### Locating a desired shear modulus among crystals that contain gallium

Among 12 crystals that contain gallium, one with a shear modulus of 82.9 GPa, within 4.0 GPa, was searched for by calculating candidates one by one with PET-MAD-S 1.6+D3(BJ) in UPET.

As a starting point, the following table gives the volume per atom of each candidate from earlier calculations.

```
candidate	structure	volume per atom (Å³)
GaAlN2	P3m1	10.798
Sc2Al2GaN5	C2/m	9.601
YSc2GaN4	P2/m	11.693
GaInSb2	P3m1	31.428
Ga3In2N5	C2	12.794
GaN	wurtzite	11.269
AlGa2In3P6	Cm	22.647
Al3GaIn4Sb8	I-4m2	31.547
AlGa2Tl3Se3S3	Cm	25.708
Al6Ga2P7N	Cm	18.760
Zn2GaCuS4	I-42m	18.796
Ga5SbAs4	R3m	23.609
```

Guided by earlier results for crystals that contain gallium, candidates were chosen on the basis that a larger volume per atom mostly goes with a lower shear modulus among them. For Al6Ga2P7N, the first candidate, the calculated shear modulus is 54.0 GPa. With the value below the target, we turned to Ga3In2N5, whose volume per atom is smaller at 12.794 Å³, giving 83.0 GPa. Accordingly, this is the crystal being sought, found after two runs.